We looked for a bulk modulus of 59.33 GPa, within 4.00 GPa, among 9 crystals of three elements. One candidate at a time was calculated with PET-MAD-S 1.6 in UPET 0.3.1.

The volume per atom of each candidate is known from earlier calculations and is listed below.

```
candidate         volume per atom (Å³)
Na2AgAs (Cmcm)                    22.7
Ti3SeS2 (Cm)                      15.7
SrSbBr (Fdd2)                     35.4
MgCd2Ag3 (P-3m1)                  18.5
CaSi6N8 (Imm2)                    11.7
Cd4HgTe5 (P3m1)                   35.3
Ba3SeS2 (P-6m2)                   34.1
BaClF (P4/nmm)                    23.5
Ga4SbAs3 (P-43m)                  24.3
```

For crystals of three elements, earlier results indicate that the bulk modulus is mostly lower where the volume per atom is larger. The choice of candidates follows this trend.

The first calculation, for SrSbBr, gave 28.31 GPa. With the result below the target, we turned to Ga4SbAs3, whose volume per atom of 24.3 Å³ is smaller. It yielded 59.24 GPa. It is therefore the crystal that was looked for. The search required two runs.